Search among 11 crystals of space group P6_3mc for a mean nearest-neighbour distance of 2.41 Å, within 0.04 Å. Each mean nearest-neighbour distance is calculated separately, with PBEsol in VASP. The mean atomic mass of each candidate is already known:

```
candidate,mean atomic mass (u)
HgCdTe2,142
Al4As3P,45
RbCdCl3,61
TaSiC2,58
NdAgSn,124
Zn2TeS,73
KSnP,63
NdCuSn,109
NdAuSn,153
VAlO4,24
AlGaCO,31
```

For crystals of space group P6_3mc, a higher mean atomic mass mostly goes with a larger mean nearest-neighbour distance. We use this to pick the next candidate. The search begins with NdCuSn, whose mean nearest-neighbour distance is 2.79 Å. Too high. Next comes a crystal with a lower mean atomic mass, Zn2TeS (73 u). Result: 2.40 Å. That is close enough to 2.41 Å. This crystal is the answer.